The task is to find the biaxial strain in the (0001) plane at which WS2 (P6_3/mmc) has a band gap of 1.573 eV, to within 0.040 eV. The answer is sought through GFN1-xTB calculations in tblite. Results can be obtained at 0, +1.2, +2.4 and +3.6 % and at no other setting.

The initial run is made at +2.4 % and gives 1.315 eV.

The value falls short of the target. As one run does not reveal the direction, 0 % is tried next, giving 1.845 eV.

Drawing a straight line through the two latest results gives roughly +1.2 %. The run is made at +1.2 %, the nearest available, and returns 1.588 eV.

The result meets the target within the tolerance, and the search stops here, after three runs.